We seek the biaxial strain in the (010) plane for which the calculated mean nearest-neighbour distance of NiAg2Pd (Pmmm) equals 2.750 Å within 0.002 Å. All runs use EAM in LAMMPS 22 Jul 2025. For this question, the available settings are -0.8, 0, +0.8 and +1.6 % only.

The first run, at 0 %, gives 2.739 Å. The current value is too low, and stretching a crystal usually moves its atoms apart. Accordingly, +0.8 % is chosen next. It gives 2.749 Å. The target is reached within the tolerance after two runs, and the search ends here.